Calculations with PBEsol in VASP were used to find at which share of Hf replaced by Zr the lattice parameter a of Hf3Ti3Al2Ni (Amm2) came to 3.1618 Å, within 0.0006 Å. Only the settings 0, 33.3, 66.7 and 100 % were open to calculation.

Starting at 66.7 %, the calculation returned 3.1641 Å.

With the result too high and no direction yet known, the next run was placed at 0 %. It gave 3.1617 Å.

The result lay within the tolerance around the target of 3.1618 Å, so no further run was made.

Interpolated between the runs, 3.1618 Å itself would have been obtained at about 2.8 %.